In this part we want to find the strain along [0001] under uniaxial stress at which the transverse strain of Mg2SnF6 (P-62m) reaches −0.20 %, within 0.03 %. To answer this we ran calculations with PBEsol in VASP. The runs were limited to -1, -0.5, +0.5 and +1 %, so no other settings were available to us.

The first run, at −1 %, gives 0.25 %. So far the value is too high. We know that a crystal that is stretched in one direction usually shrinks across it, so the next step was −0.5 %, which gave 0.12 %.

Following a straight line through the two latest points, the target should be at roughly +0.73 %. At +0.5 %, the closest setting available, we get −0.12 %. A straight line through the last two runs reaches the target at about +0.83 %. The nearest setting we can use is +1 %, and it gives −0.25 %. So the search ends without a match. The results for the neighbouring settings +0.5 % and +1 % bracket −0.20 %, but both are outside the tolerance. We report +1 %, which is closest with −0.25 %. A straight-line estimate between the two gives about +0.81 %.